Which pressure gives ZnSe (zinc blende) a minimum direct gap of 1.26 eV, within 0.01 eV? To find out, we calculate the minimum direct gap with PBEsol in VASP 6.6.1 at several settings. Only the settings 0, 0.5, 1 and 1.5 GPa are open to calculation, and no values in between can be tried.

Starting at 0 GPa, we find 1.23 eV.

An extreme setting was used first, and it produced a value below what we want. The search can only go one way from there. The next run, with 0.5 GPa, gives 1.26 eV.

This is within the tolerance, and the search ends here after two runs.